### Finding the share of N replaced by As that gives GaN (wurtzite) the wanted lattice parameter a

I want to know at which share of N replaced by As the lattice parameter a of GaN (wurtzite) comes to 3.6959 Å, within 0.0400 Å. To find out, I run PBEsol calculations in VASP. The settings at which I am able to carry out runs are 0, 16.7, 66.7, 83.3 and 100 %.

I begin at 100 %, which gives 3.9910 Å. My first run used a setting at the end of the range, and its value came out too high. Only settings on one side remain, so I try 66.7 % next, which gives 3.7036 Å. This is within the tolerance, so the search ends here.